### Selecting, from crystals of space group P-43m that contain selenium, a crystal of given elastic constant C11

Which of 10 crystals of space group P-43m that contain selenium has an elastic constant C11 of 62.1 GPa, within a tolerance of 1.0 GPa? To answer this, the elastic constant C11 of individual candidates is calculated in turn with PET-OMAD-S in UPET 0.3.1.

Previous calculations have established the formation energy of each candidate. The table below presents these values.

```
candidate,formation energy (eV/atom)
Zn4Te3Se,-0.4557
Cd4TeSe3,-0.5082
Mg4TeSe3,-1.1037
K4TiSe4,-1.1714
Cu3AsSe4,-0.1229
NbAu3Se4,-0.2918
Mg3ZnSe4,-1.0672
Zn4TeSe3,-0.5886
Hg4TeSe3,-0.1772
Cu3PSe4,-0.1273
```

The choice of candidates draws on earlier results for crystals of space group P-43m that contain selenium, which indicate that a higher formation energy mostly goes together with a higher elastic constant C11.

The search begins with NbAu3Se4, for which the calculation gives 69.0 GPa.

Since the result exceeds the target, the next candidate is chosen with a lower formation energy. This is Zn4Te3Se, with a formation energy of -0.4557 eV/atom, and its calculation yields 71.8 GPa.

With Zn4Te3Se, the result diverged from the target in spite of the rule of thumb, which suggests that more than the formation energy is involved. To lower the result, a candidate with a lower formation energy is selected, namely Zn4TeSe3 (-0.5886 eV/atom). It yields 80.4 GPa.

This departs from the rule of thumb: the result for Zn4TeSe3 lies further from the target, so factors other than the formation energy must also play a part. Since the result exceeds the target, the next candidate is chosen with a lower formation energy. This is Mg3ZnSe4, with a formation energy of -1.0672 eV/atom, and its calculation yields 61.6 GPa.

As this value is within the tolerance of the target, the search is concluded, and this crystal is the one sought.